To find out which biaxial strain in the (100) plane brought the density of Ti2SeS (Imm2) to 5.24 g/cm³ (within 0.01 g/cm³), I did a series of calculations in Quantum ESPRESSO 7.5 with PBE. The set of settings open to calculation was -1.5, -0.75, 0, +0.75 and +1.5 %, and nothing else.

Starting at -1.5 %, I got 5.44 g/cm³.
With the result too high, I used the fact that stretching a crystal usually lowers its density to pick the side of the next step. 0 % gave 5.34 g/cm³.
From a linear estimate based on the last two runs, the target lay at about +1.50 %. I used +1.5 %, the nearest setting available, and got 5.24 g/cm³.
Since that was close enough to 5.24 g/cm³, no further runs were needed.